Screening films with (110) faces for a target ionisation energy

To identify which of 10 films with (110) faces has an ionisation energy of 4.42 eV, within 0.10 eV, candidates are calculated singly with revPBE in SIESTA. The geometries used here had been relaxed with PBE. The band gap of each candidate is known from earlier calculations and is listed below.

```
candidate      crystal structure                     film  band gap (eV)
LaSO(110)                   Cmce                    5.4 Å           2.25
K3Ag2Cl5(110)                  –  11 Å, Ag at the surface           2.54
KCl(110)                       –   11 Å, K at the surface           4.74
TiSiO4(110)               I4_1md                    8.8 Å           2.26
K3Na2Cl5(110)                  –  11 Å, Na at the surface           4.18
Pb2SeS(110)               P4/mmm                   12.2 Å           1.27
Sc4InN5(110)              I4/mmm                    6.8 Å           1.04
Ca3BN3(110)               P4/mmm                    7.6 Å           1.18
TaBiO4(110)             I4_1/amd                    5.3 Å           3.04
SiC(110)             zinc blende          7.7 Å, H-capped           2.15
```

In earlier results for films with (110) faces, the ionisation energy is mostly higher when the band gap is larger. This relation is used to select the next candidate. For TaBiO4(110), the first candidate, the ionisation energy comes out as 7.23 eV. With the result too high, the search turns to a smaller band gap. Sc4InN5(110), with 1.04 eV, gives 3.51 eV. From a straight line through the last two results, the target corresponds to a band gap of about 1.53 eV. The nearest candidate left is Pb2SeS(110), with 1.27 eV. It gives 4.38 eV. The result agrees with the target of 4.42 eV within the tolerance. The search ends with this crystal.